Search for a target ionisation energy among films with (11-20) faces that contain phosphorus

To find which of 10 films with (11-20) faces that contain phosphorus has an ionisation energy of 3.4 eV within 0.1 eV, candidates are calculated singly with r2SCAN in the unnamed code.

The table lists the mean nearest-neighbour distance of each candidate from earlier calculations.

| candidate | crystal structure | film | mean nearest-neighbour distance (Å) |
|---|---|---|---|
| CdGeAsP(11-20) | R3m | 8.1 Å | 2.40 |
| In5Sb2P3(11-20) | R3m | 8.7 Å | 2.62 |
| Al3GaP2N2(11-20) | P3m1 | 5.2 Å | 2.02 |
| Al2GaIn2P5(11-20) | R3m | 4.0 Å | 2.33 |
| InB3Sb2P2(11-20) | R3m | 9.3 Å | 2.12 |
| Ga5As3P2(11-20) | R3m | 5.9 Å | 2.39 |
| GaIn4P5(11-20) | R3m | 8.2 Å | 2.47 |
| Ga5As2P3(11-20) | R3m | 5.9 Å | 2.36 |
| BaAgP(11-20) | P6_3/mmc | 8.9 Å | 2.72 |
| Zn7Al7Sb2P5S7(11-20) | – | 13 Å, Sb at the surface | 2.31 |

The choice among films with (11-20) faces that contain phosphorus is guided by earlier results. Within films with (11-20) faces that contain phosphorus, a larger mean nearest-neighbour distance mostly comes with a lower ionisation energy.

GaIn4P5(11-20) comes first and gives an ionisation energy of 5.5 eV. With the value too high, the next candidate is BaAgP(11-20), with a larger mean nearest-neighbour distance (2.72 Å). It yields 3.3 eV. This crystal meets the target of 3.4 eV, so the search stops here.